# Tuning the volume per atom of Al2PN (R3m) through the strain along [11-20] under uniaxial stress

The aim of this part of the work was to locate the strain along [11-20] under uniaxial stress for which the volume per atom of Al2PN (R3m) equals 14.83 Å³ within a tolerance of 0.01 Å³. The calculations were carried out with PBE+D3(BJ) in Quantum ESPRESSO 7.5. Since runs are possible only at -0.5, 0, +0.5 and +1 %, the answer is restricted to these values.

The search started from +0.5 %, which gives a value of 14.90 Å³. It is known that stretching a crystal usually gives it more volume. As the current result was too high, this pointed to 0 % as the next setting, and the run there gave 14.87 Å³.

A straight line through the last two results reaches the target at about −0.67 %. The nearest available setting is −0.5 %, which gives 14.84 Å³. With 14.84 Å³ at −0.5 %, the target is met, and the search was completed in three runs.